## Selection of a crystal by shear modulus among crystals that contain zinc

Which of 11 crystals that contain zinc has a shear modulus of 11.1 GPa within 1.0 GPa? Candidates are calculated one after the other with SevenNet-0 in SevenNet 0.13.0. Values of formation energy for each candidate, from earlier calculations, are listed below.

| candidate | formation energy (eV/atom) |
|---|---|
| Li3ZnSn (R3m) | -0.327 |
| ZnCd3Se4 (P-43m) | -0.647 |
| MgZn2Cd2O5 (Cm) | -1.515 |
| KMgZn3AsO3 (Amm2) | -1.152 |
| MgZn5O6 (Cm) | -1.672 |
| MgZnO2 (P-4m2) | -2.056 |
| ZnAlGaSe4 (I-4) | -0.749 |
| BaCaLi2Zn2 (Amm2) | -0.140 |
| ZnAg2GeS4 (I-42m) | -0.369 |
| Mg2Zn3CdO6 (C2) | -1.777 |
| MgZn2CdO4 (I-42m) | -1.641 |

For crystals that contain zinc, earlier results indicate that a higher formation energy mostly goes with a lower shear modulus. The next candidate is chosen on this basis. The first candidate is MgZnO2. Its shear modulus comes out as 42.5 GPa. Since the value is above the target, Li3ZnSn is chosen next for its higher formation energy of -0.327 eV/atom. It yields 8.9 GPa. From a straight line through the two most recent results, the target lies at a formation energy of about -0.440 eV/atom. The next run is therefore ZnAg2GeS4 (formation energy -0.369 eV/atom), giving 15.9 GPa. The search ends without a match. Based on the results so far and the selection rule, the wanted crystal should have a formation energy between -0.369 eV/atom and -0.327 eV/atom, but none of the remaining candidates falls in that range. The closest result was that of Li3ZnSn, at 8.9 GPa.